The aim is to find the pressure at which NaNO3 (R-3c) has a change in volume per atom of -17.353 %, to within 0.500 %. The runs use PET-OMat-S in UPET. Calculations can be done at 2, 4, 6 and 8 GPa and at no other setting.

At 2 GPa, the result is -6.442 %.
We started at the end of the range, and the result came out too high. That leaves settings on one side only. Next is 4 GPa, which gives -10.958 %.
The last two runs, joined by a straight line, point to about 6.8 GPa. So the next run is at 6 GPa, the nearest setting available, and it gives -14.520 %.
A linear estimate from the last two points puts the target near 7.6 GPa. We run the closest available setting, 8 GPa, and get -17.346 %.
That matches -17.353 % within the tolerance, so no more runs are needed.